## Looking through crystals that contain arsenic for a given minimum optical phonon frequency

I want to find which of 9 crystals that contain arsenic has a minimum optical phonon frequency of 78.9 cm⁻¹, within 2.0 cm⁻¹. I calculate the minimum optical phonon frequency one candidate at a time with PBE+D3 in VASP.

For each candidate the table gives the known mean atomic mass.

```
candidate  structure  mean atomic mass (u)
LiAsSe2         C2/m                 59.95
Al3InAs4       P-43m                 61.93
GaAlAs2        P-4m2                 61.64
NaAs          P4/mmm                 48.96
Mg3As2         P-3m1                 44.55
Al3SbAs2       I-4m2                 58.76
InB3As4        P-43m                 55.87
AlInAsP          R3m                 61.92
In2AsP         P-4m2                 83.88
```

The choice is guided by earlier results for crystals that contain arsenic, where a higher mean atomic mass has mostly come with a lower minimum optical phonon frequency. Starting with InB3As4, I obtain a minimum optical phonon frequency of 95.7 cm⁻¹. To bring the value down I go to a higher mean atomic mass: AlInAsP at 61.92 u gives 66.1 cm⁻¹. Going by a straight line through the last two results, the target lies near a mean atomic mass of 59.30 u. The closest remaining candidate is Al3SbAs2, at 58.76 u, which gives 70.3 cm⁻¹. I am closing this search without a match. From the results so far and the rule that guided the search, the crystal I am looking for should have a mean atomic mass between 55.87 u and 58.76 u, but none of the untried candidates falls in that range. The closest result was that of Al3SbAs2, at 70.3 cm⁻¹.